The search varies the biaxial strain in the (0001) plane until the minimum direct gap of Al3Ga2InN6 (P3m1) matches 2.976 eV within 0.007 eV, using PBE0@PBE in GPAW. The crystal structures come from an earlier relaxation with a different method, PBEsol. Runs are possible at -2.25, -1.5, -0.75 and 0 % only.

Starting at 0 %, the calculation gives 3.014 eV. The first result, from a setting at the end of the range, lies above the target. The remaining settings all lie on one side, and the search picks −1.5 % from them. This run returns 2.927 eV. A straight line through the two latest results meets the target near −0.66 %. The closest available setting is −0.75 %, which gives 2.976 eV. This result is close enough to 2.976 eV, and the search ends after three runs.